**Lattice parameter c of ZnO (wurtzite) as a function of share of Zn replaced by Cd**

For ZnO (wurtzite), the question is which share of Zn replaced by Cd gives a lattice parameter c of 5.648 Å within 0.020 Å. Each run is a B1WC calculation in VASP. The answer is limited to the computed settings, which are 0, 33.3, 50, 83.3 and 100 %.

The first run, at 83.3 %, gives 5.594 Å.

The value lies below the target, and a probe at 100 % follows to find the direction. It returns 5.648 Å. This value is close enough to 5.648 Å, so no further runs are needed. Total: two runs.